Using rev-vdW-DF2 in CP2K, I search for the biaxial strain in the (001) plane at which the in-plane stress of NiRu3 (Pmm2) equals 5.544 GPa, within 0.800 GPa. For this question, I am limited to -1.5, -0.75, +0.75 and +1.5 %.

The first run, at +1.5 %, gives 8.059 GPa. My result is too high at this point. Since more stretching needs more tensile stress, the next setting should be -0.75 %. It gives -4.307 GPa. A straight line through the last two runs reaches the target at about +1.04 %. The nearest setting available is +0.75 %, which gives 4.139 GPa. The search ends without a match. +0.75 % and +1.5 % are neighbouring settings whose results bracket 5.544 GPa, yet both miss the tolerance. I report +0.75 % as the closest, at 4.139 GPa, and a linear interpolation puts the target near +1.02 %.

The following table gives all of these runs in the order in which I made them.

| strain (%) | in-plane stress (GPa) |
|---|---|
| 1.5 | 8.059 |
| -0.75 | -4.307 |
| 0.75 | 4.139 |